The question is which of 13 crystals that contain palladium has a maximum atomic spin moment of 1.755 μB, to within 0.100 μB. The maximum atomic spin moment is calculated for one candidate at a time with PBEsol in SIESTA. For each candidate, the density of states near the Fermi level from previous calculations is listed below.

```
candidate           DOS within 0.2 eV of the Fermi level (states/eV per atom)
Ni3Pd (P-6m2)                                                            2.01
MnFeNi3Pd3 (Amm2)                                                        0.67
CoNiPdPt (Pmmm)                                                          1.39
Fe4Co5Pd (Cmmm)                                                          0.92
Ni3Pd (Pmmm)                                                             1.65
FeCoPd (I4mm)                                                            1.00
CoNiPd2 (Pmm2)                                                           1.04
Fe2PdPt (C2/m)                                                           0.85
NiAuPd2 (P3m1)                                                           1.43
Mn2Fe2Ni3Pd (P4mm)                                                       0.75
Fe2CoPd (P4/mmm)                                                         0.70
CoPd (R-3m)                                                              1.08
FePd (R-3m)                                                              0.86
```

The choice is steered by earlier results for crystals that contain palladium, in which density of states near the Fermi level and maximum atomic spin moment mostly move in opposite directions, a higher density of states near the Fermi level going with a smaller maximum atomic spin moment.

Starting with CoPd: 1.877 μB. That is too high, so a crystal with a higher density of states near the Fermi level is next: CoNiPdPt, whose density of states near the Fermi level is 1.39 states/eV per atom. It gives 1.874 μB. Since that is too high, NiAuPd2 is run next for its higher density of states near the Fermi level (1.43 states/eV per atom). It gives 0.775 μB. Stopping here. The target was 1.755 μB, and the results together with the guiding rule put the density of states near the Fermi level between 1.39 states/eV per atom and 1.43 states/eV per atom. No candidate still to be tried falls within that window. The nearest we got was CoNiPdPt's value of 1.874 μB.